This example searches 17 crystals of three elements for an electronic permittivity of 5.5, within 0.2. Using VASP with PBE, we calculate the candidates one by one. These calculations start from structures that had been relaxed with PBEsol, not with the method used for the values themselves. Earlier calculations already give the band gap of each candidate, as listed in the table below.

| candidate | structure | band gap (eV) |
|---|---|---|
| MgSiN2 | I-42d | 3.50 |
| KMgF3 | cubic perovskite | 7.31 |
| Hf3Si3N8 | P-6 | 2.34 |
| K2PdC2 | P-3m1 | 1.39 |
| Ca2NCl | R-3m | 2.32 |
| PbClF | P4/nmm | 3.49 |
| MgSiN2 | R-3m | 4.33 |
| AlBN2 | C2 | 2.65 |
| Si2CN4 | P2_1/m | 2.06 |
| Li2SnN2 | P-3m1 | 2.10 |
| SrCaF4 | P4/nmm | 7.12 |
| NaLi7O4 | Cm | 4.40 |
| Si3SnC4 | P3m1 | 1.05 |
| NaLiCl2 | P4/mmm | 5.65 |
| GaAlN2 | P4/mmm | 1.13 |
| Ge2SiN4 | R3m | 2.04 |
| MgGeO3 | C2/m | 2.76 |

Among crystals of three elements, earlier results show a general pattern: where the band gap is larger, the electronic permittivity is mostly lower. This helps guide the search. First we calculate GaAlN2 and obtain 6.4. This is too high, so a crystal with a larger band gap comes next: Hf3Si3N8, with 2.34 eV. It gives 5.5. This crystal therefore meets the target, and the search stops after two runs.